We want the c-axis lattice thermal conductivity at 300 K of CdCN2 (R-3m) to come to 5.64 W/(m K), give or take 0.04 W/(m K), and we look for the strain along [1-100] under uniaxial stress that does this. Each run is a PET-OMat-S calculation in UPET. Keep in mind that runs are possible only at -0.75, 0, +0.75 and +1.5 %.

Our first calculation is at +0.75 %. It gives 5.17 W/(m K). The value is below the target, but one run does not show the direction. So we try 0 %, which gives 5.19 W/(m K). That step helped but did not reach the target, so we continue to -0.75 % and get 5.65 W/(m K). That is within the tolerance, and the search ends here.